We calculate the band gap of 10 crystals that contain germanium one by one with LDA in the unnamed plane-wave code until one reaches 0.32 eV within 0.04 eV. Each candidate comes with a known mean atomic mass, listed below.

| candidate | structure | mean atomic mass (u) |
|---|---|---|
| Ni3Ge | Cu3Au type | 62.18 |
| HfGe | CsCl type | 125.56 |
| LaNi2Ge2 | I4/mmm | 80.31 |
| YGe3 | Cmcm | 76.70 |
| ZnGeP2 | I-42d | 49.99 |
| GeSe | Fm-3m | 75.80 |
| LiGeN | P6_3mc | 31.19 |
| SiGe | P6_3mc | 50.36 |
| ZnCu2GeS4 | I-42m | 49.17 |
| LaPt4Ge12 | Im-3 | 105.34 |

Among crystals that contain germanium, a higher mean atomic mass mostly goes with a smaller band gap, according to earlier results. The search uses this to pick candidates.

For Ni3Ge, the first candidate, we get 0.00 eV. To bring the value up, we take ZnCu2GeS4, a crystal with a lower mean atomic mass of 49.17 u. The result is 0.46 eV. The linear estimate through the last two points is a mean atomic mass of 53.13 u. The nearest candidate still open is SiGe, with 50.36 u. The result is 0.32 eV. This is the crystal in question, and the search ends after three runs.